We need the biaxial strain in the (0001) plane that brings the maximum zone-centre phonon frequency without LO shift of CaLiGaAs2 (P3m1) to 417.8 cm⁻¹, within 2.0 cm⁻¹. Runs are made with PBE+D3 in VASP 6.6.1. Runs are possible at -3.6, -2.4, -1.2 and 0 % only.

We begin at 0 % and get 372.0 cm⁻¹. Too low on the first run, which used an end setting. The remaining settings all lie on one side. Next: -2.4 %. Result: 402.5 cm⁻¹. The last two points, joined by a straight line, hit the target near -3.6 %. Next run: -3.6 %. Result: 418.2 cm⁻¹. The result is close enough to 417.8 cm⁻¹. The search ends here, after three runs.